Screening of crystals of four elements for estimated Vickers hardness

Among 13 crystals of four elements, a crystal is sought whose estimated Vickers hardness equals 13.41 GPa, within 0.10 GPa. Each candidate is calculated in turn with r2SCAN in the unnamed code. For each candidate, the formation energy is known from earlier calculations and is given here.

| candidate | formation energy (eV/atom) |
|---|---|
| Al5Ga3As4P4 (Cm) | -0.3590 |
| Al2GaAs2P (P3m1) | -0.6056 |
| Al4SbAsP2 (Pm) | -0.5334 |
| AlIn3As3N (P3m1) | -0.2114 |
| AlGaInP3 (Cm) | -0.5238 |
| Ga4SbAs2P (P-42m) | -0.3757 |
| In4SbAs2P (P3m1) | -0.3104 |
| Al2InAs2P (P3m1) | -0.5547 |
| Al2In2Sb3As (Amm2) | -0.2862 |
| AlGaInAs3 (P6_3mc) | -0.4543 |
| AlGa2In3As6 (P3m1) | -0.4130 |
| AlGaInN3 (P6_3mc) | -0.6932 |
| GaIn2SbAs2 (P3m1) | -0.2795 |

Previous results show a trend within crystals of four elements: a higher formation energy mostly goes with a lower estimated Vickers hardness. The search uses this to choose.

First in line is Ga4SbAs2P. Its calculated estimated Vickers hardness is 6.85 GPa.

The value is below the target. Moving to a lower formation energy, the search turns to Al2GaAs2P (-0.6056 eV/atom), which gives 7.27 GPa.

A lower formation energy is needed after this low result, and AlGaInN3, at -0.6932 eV/atom, is calculated next, giving 13.47 GPa.

Since its value falls within the tolerance, this crystal is the one sought.